We look for the biaxial strain in the (0001) plane at which AlBiO3 (R3m) has a density of 8.371 g/cm³ (to within 0.040 g/cm³), using revTPSS in VASP. Runs can be performed at -2.4, -1.2, 0, +1.2 and +2.4 %, but not at any intermediate setting.

The first calculation, at 0 %, yields 8.529 g/cm³. The result so far is too high. Since stretching a crystal usually lowers its density, we move to +2.4 %, which gives 8.183 g/cm³. A linear estimate from the last two results points to about +1.1 %, so we run at +1.2 % and obtain 8.354 g/cm³. The target is met at +1.2 %, with 8.354 g/cm³, after three runs.